Question: at which share of As replaced by P does the lattice parameter a of Al2SbAs (R3m) reach 4.105 Å, within 0.004 Å? Answered with PBEsol calculations in VASP 6.6.1. Calculations can be done at 0, 25, 50, 75 and 100 % only.

Starting at 25 %, the result is 4.167 Å. This is too high, but one point gives no direction. Trying 0 %, which gives 4.188 Å.

Drawing a straight line through the last two results gives about 99 %. 100 % is the nearest setting and yields 4.106 Å. That lies close enough to the target of 4.105 Å, and the search stops here after three runs.